The goal is the pressure at which HgRuP2 (R3m) has a volume per atom of 21.155 Å³, to within 0.060 Å³. Each run uses rev-vdW-DF2 in CP2K. Only 0, 1.5, 3 and 6 GPa are open to calculation.

Start at 3 GPa. This gives 20.536 Å³. Current value: too low. Because pressure lowers the volume per atom, we move to 0 GPa. Result: 21.192 Å³. This is within the tolerance. The search ends.